We look for the share of Si replaced by Sn that brings the lattice parameter a of SiC (wurtzite) to 3.4213 Å, within 0.0300 Å, using r2SCAN calculations in the unnamed plane-wave code. The accessible settings are limited to 0, 33.3, 50, 83.3 and 100 %.

First run: 50 %, giving 3.3135 Å. The result falls short of the target. A second run, at 83.3 %, shows the direction and gives 3.4803 Å. Neither 50 % nor 83.3 %, which are neighbours, gives a result within the tolerance of the target, although 3.4213 Å lies between their results. The best is 83.3 % at 3.4803 Å. Interpolating linearly gives about 72 % for the target.